Looking through crystals that contain indium for the right elastic constant C33

We had 13 crystals that contain indium and wanted one with an elastic constant C33 of 231.5 GPa, give or take 9.0 GPa. Each candidate took its own MACE-MPA-0 calculation in MACE, one after the other.

From earlier calculations we already had the mean nearest-neighbour distance of each candidate, listed below.

<table>
<tr><th>candidate</th><th>mean nearest-neighbour distance (Å)</th></tr>
<tr><td>Sc6InN7 (R-3m)</td><td>2.259</td></tr>
<tr><td>Al2In5Sb7 (R3m)</td><td>2.780</td></tr>
<tr><td>AlInCu2O4 (P3m1)</td><td>1.983</td></tr>
<tr><td>AlIn2Sb2P (P3m1)</td><td>2.613</td></tr>
<tr><td>ScInBi2O6 (R-3)</td><td>2.195</td></tr>
<tr><td>InB2PN2 (P3m1)</td><td>1.659</td></tr>
<tr><td>AlInSbN (P3m1)</td><td>2.174</td></tr>
<tr><td>Y3Sc2In3O12 (R3)</td><td>2.145</td></tr>
<tr><td>La3In4I (I4/mcm)</td><td>3.099</td></tr>
<tr><td>Y2AlInO6 (R3)</td><td>2.041</td></tr>
<tr><td>MgHfIn2O6 (P-3m1)</td><td>2.120</td></tr>
<tr><td>Ti12In2TlSn (P-6m2)</td><td>2.915</td></tr>
<tr><td>GaIn3S6 (R3)</td><td>2.513</td></tr>
</table>

Earlier results for crystals that contain indium showed that those with a larger mean nearest-neighbour distance mostly had a lower elastic constant C33. We used that to guide the choice. Our first calculation was for InB2PN2 and gave an elastic constant C33 of 304.8 GPa. It was too high, so we went for a crystal with a larger mean nearest-neighbour distance. That was Y2AlInO6, at 2.041 Å, and it came out at 231.7 GPa. That result met the target, and we were done after two runs.